The aim is to find a crystal among 12 elemental crystals whose elastic constant C12 is 159.2 GPa, accurate to 9.0 GPa. Candidates are run one at a time with SCAN in VASP.

Earlier calculations give the following mean nearest-neighbour distances for the candidates.

| candidate | structure | mean nearest-neighbour distance (Å) |
|---|---|---|
| Au | bcc | 2.812 |
| Pt | fcc | 2.755 |
| Pd | fcc | 2.753 |
| Fe | fcc | 2.405 |
| In | bcc | 3.260 |
| Ir | fcc | 2.678 |
| Ta | bcc | 2.834 |
| Cu | fcc | 2.516 |
| Ag | fcc | 2.883 |
| Al | fcc | 2.832 |
| Sn | diamond | 2.839 |
| Mo | bcc | 2.726 |

Previous results for elemental crystals point to a trend: a larger mean nearest-neighbour distance mostly comes with a lower elastic constant C12. The search follows this trend.

For Ag, the first candidate, the calculated elastic constant C12 is 98.1 GPa. This is below the target, so we move to a crystal with a smaller mean nearest-neighbour distance, namely Mo (2.726 Å), which gives 159.7 GPa. This is the crystal in question, found after two runs.